### Screening crystals of four elements by shear modulus

The task is to find, among 12 crystals of four elements, a crystal with a shear modulus of 116.49 GPa, to within 4.00 GPa. Each candidate is calculated separately with PET-OMAD-S+D3(BJ) in UPET 0.3.1. Earlier calculations give the mean nearest-neighbour distance of each candidate. The table below lists these values.

\begin{tabular}{lrr}
\hline
candidate & structure & mean nearest-neighbour distance (Å) \\
\hline
Ga4In4As3P5 & Amm2 & 2.413 \\
AlGaInN3 & P2\_1 & 1.934 \\
Cd3Bi2S2Cl8 & C2/m & 2.593 \\
Mg3ZnCd4Te8 & I-4m2 & 2.710 \\
Sc5GaIn2N8 & Cm & 2.193 \\
Al2Ga5InS8 & P3m1 & 2.337 \\
MgZn2SeS2 & P3m1 & 2.332 \\
Zn2SiGeAs4 & I-4 & 2.374 \\
Mg4AsBr3Cl2 & P-62m & 2.540 \\
AlGaInSb3 & Cm & 2.647 \\
Cs4Pb4BrCl11 & Pm & 2.922 \\
Y3Sc2InN6 & P-3m1 & 2.310 \\
\hline
\end{tabular}

In earlier results for crystals of four elements, crystals with a larger mean nearest-neighbour distance mostly show a lower shear modulus. The choice of candidate follows this trend.

Our first calculation is for AlGaInSb3. The shear modulus is 23.83 GPa.

Too low. To bring the value up, we move to a smaller mean nearest-neighbour distance. The next candidate is Sc5GaIn2N8 with 2.193 Å, and it gives 128.70 GPa.

From the last two points, a straight line gives a mean nearest-neighbour distance of about 2.246 Å for the target. We pick Y3Sc2InN6, whose mean nearest-neighbour distance of 2.310 Å is nearest, and obtain 119.00 GPa.

We are now within the tolerance, so this is the crystal the search was meant to find.